**The Debye temperature of crystals of the CsCl type and the search for a target value**

This section asks which of 11 crystals of the CsCl type reaches a Debye temperature of 235.7 K, to within 10.0 K. Candidates are calculated one by one with PBEsol in GPAW 26.7.0.

The table below gives the known mean atomic mass for every candidate.

| candidate | mean atomic mass (u) |
|---|---|
| WMo | 139.90 |
| TlBr | 142.14 |
| LiMg | 15.62 |
| AlCo | 42.96 |
| YCd | 100.66 |
| MnFe | 55.39 |
| HfOs | 184.36 |
| AlIr | 109.60 |
| GaRu | 85.40 |
| AlRh | 64.95 |
| MgAu | 110.64 |

Among crystals of the CsCl type, a higher mean atomic mass mostly goes with a lower Debye temperature, as earlier results show. The search uses this to choose the next candidate. The search starts with AlRh, which gives 482.9 K. Since the result is too high, TlBr is chosen next for its higher mean atomic mass of 142.14 u. It yields 127.8 K. A straight line through the last two results puts the target at a mean atomic mass of about 118.69 u. Of the crystals left, MgAu comes nearest (110.64 u) and gives 229.5 K. The target was 235.7 K, and this result lies within the tolerance. This crystal is therefore the one that was sought.